### A screen of crystals that contain gallium by formation energy

Out of 9 crystals that contain gallium, which one has a formation energy of -0.28 eV/atom (within 0.02 eV/atom)? To find out, we calculated the formation energy for the candidates one after the other, using PBEsol in VASP 6.6.1. Here is the mean atomic mass of each candidate, which is known before the search starts.

```
candidate,structure,mean atomic mass (u)
Ga3InSb4,Amm2,101
Ga5InAs5P,Cm,72
GaCu2BTe4,I-4,90
AlGa2InP4,Cm,51
Ga2O3,Ia-3,37
Ga3AgAs2Te2,P-4m2,90
YMgGaSnN4,Pm,45
AlGa3In2Sb3As3,Cm,88
GaAgSO,R3m,56
```

For crystals that contain gallium, a higher mean atomic mass usually goes along with a higher formation energy, based on earlier results. This helped us choose the next candidate.

For GaAgSO, our first candidate, we get a formation energy of -0.64 eV/atom. This is too low, so next we tried a crystal with a higher mean atomic mass: Ga5InAs5P, whose mean atomic mass is 72 u. It gives -0.29 eV/atom. Since this is within the tolerance of the target, we can stop here.